Our question is which of 10 films with (11-20) faces that contain aluminium has a surface energy equal to 0.69 J/m², within a tolerance of 0.04 J/m². We answer it by calculating one candidate at a time, with MEAM in LAMMPS.

We start from earlier calculations, which provide the mean nearest-neighbour distance of each candidate. The following table summarizes them.

```
candidate,crystal structure,film,mean nearest-neighbour distance (Å)
TiAlN2(11-20),R-3m,8.7 Å,2.0420
Al2Ni(11-20),CdI2 type,4.2 Å,2.4626
Al(11-20),hcp,11.4 Å,2.7250
MgAl2(11-20),P-3m1,7.4 Å,2.8017
TiAl2Ni3(11-20),P-3m1,6.1 Å,2.4590
Al2Co(11-20),CdI2 type,6.9 Å,2.3833
MgAl7(11-20),R-3m,7.2 Å,2.7738
AlN(11-20),wurtzite,4.7 Å,1.8738
Al3Ni(11-20),R-3m,7.2 Å,2.5461
TiAl(11-20),WC type,7.2 Å,2.7446
```

Earlier results for films with (11-20) faces that contain aluminium show that those with a larger mean nearest-neighbour distance mostly have a lower surface energy. We use this trend to guide our choice.

For the first run we choose Al3Ni(11-20), and obtain 1.15 J/m².

We are above the target, so we look for a larger mean nearest-neighbour distance. The choice falls on MgAl7(11-20), with 2.7738 Å, which gives 0.81 J/m².

The result exceeds the target. Following the rule of thumb, we move to a larger mean nearest-neighbour distance and calculate MgAl2(11-20), whose mean nearest-neighbour distance is 2.8017 Å. The result is 0.72 J/m².

The result for MgAl2(11-20), 0.72 J/m², is close enough to the target of 0.69 J/m². In total, three runs were needed.